Question: at which pressure does InNi2 (P6_3/mmc) reach a lattice parameter c of 5.093 Å, to within 0.003 Å? The answer comes from PBEsol calculations run in VASP 6.6.1. Runs exist for 0, 1.5, 3, 4.5 and 6 GPa and for no other settings.

We start at 0 GPa, which gives 5.163 Å.

So far the result is too high. We know that pressure usually shortens the lattice parameters, so the search moves to 1.5 GPa. That run gives 5.145 Å.

A linear estimate from the last two runs points to about 5.8 GPa. We use 6 GPa, the closest setting available, and get 5.095 Å.

That meets the target: at 6 GPa the value is 5.095 Å, after three runs.